Among 10 crystals of three elements, the task is to find one with a volume per atom of 7.35 Å³, within 0.80 Å³. Candidates were run with PET-MAD-S 1.6 in UPET 0.3.1, one by one.

The candidates are listed below together with their mean atomic mass, which was already available.

```
candidate           mean atomic mass (u)
Zr2As2S (P6_3/mmc)                  72.9
LaPbB12 (P4/mmm)                    34.0
Na6AsN (P-6m2)                      28.4
Mg3TeSe2 (P3m1)                     59.7
Ga2B3N5 (Cm)                        24.2
AlGa4Bi5 (I-4)                     135.1
VMoN2 (P3m1)                        43.7
Ga5InP6 (P3m1)                      54.1
MgCdSe2 (R-3m)                      73.7
TaNbSi2 (P4/mmm)                    82.5
```

Earlier data on crystals of three elements point the way here. Those with a higher mean atomic mass mostly show a larger volume per atom.

First in line is TaNbSi2. Its volume per atom is 16.71 Å³. Too high, so we looked for a lower mean atomic mass. The choice is VMoN2, whose mean atomic mass is 43.7 u, and the result is 9.31 Å³. A straight-line estimate through the last two results lands at a mean atomic mass of about 33.4 u. Since LaPbB12, at 34.0 u, is closest among the rest, it was run next and gave 10.44 Å³. The result for LaPbB12 moved away from the target, against the rule of thumb, so the mean atomic mass is not all that matters. The search continues. Since the value is too high, the next candidate should have a lower mean atomic mass. That is Ga2B3N5, at 24.2 u, and it yields 7.81 Å³. That settles it. This crystal is the one looked for, after four runs in total.